# Search over biaxial strain in the (010) plane for the volume per atom of WMo (Ama2)

Target for WMo (Ama2): volume per atom of 16.234 Å³, tolerance 0.010 Å³. The setting varied is biaxial strain in the (010) plane. Calculations use MACE-MPA-0 in MACE 0.3.16. Only -0.8, 0, +0.8 and +1.6 % are open for calculation.

At +0.8 % the result is 16.126 Å³. Current result: too low. Because stretching a crystal usually gives it more volume, +1.6 % is the setting to try next. The run gives 16.227 Å³. This is within tolerance of the target, so the search ends.